### Searching crystals that contain gallium for a chosen band gap

Our task is to find a crystal. It should have a band gap of 3.447 eV, within 0.100 eV. The candidates are 10 crystals that contain gallium, and we calculate them one by one with PBE+D3(BJ) in VASP 6.6.1. Keep in mind how the structures were prepared. They were relaxed earlier with PBEsol.

The table below lists the mean atomic mass of every candidate. These values are already known.

```
candidate      structure  mean atomic mass (u)
GaAlN2               R3m                 31.18
Ga13C2              R-3m                 62.03
GaInSb2             P3m1                107.02
Li8AlGaIn4As2       C2/m                 47.58
GaInCu2Se4           I-4                 78.44
AlGaIn2As4            Cm                 78.25
GaAl3N4            P-43m                 25.84
AlGaInAs3           P3m1                 72.72
AlGa4As4P          I-4m2                 63.65
GaInAsP             Pmm2                 72.61
```

We can use earlier results for crystals that contain gallium. In these, a higher mean atomic mass usually comes with a smaller band gap. So the mean atomic mass helps us choose.

The first candidate is AlGaInAs3. Its band gap comes out as 0.179 eV. The value lies below the target. The next candidate should have a lower mean atomic mass. GaAl3N4 has 25.84 u, and it gives 3.437 eV. This is the crystal we were looking for. The search stops here.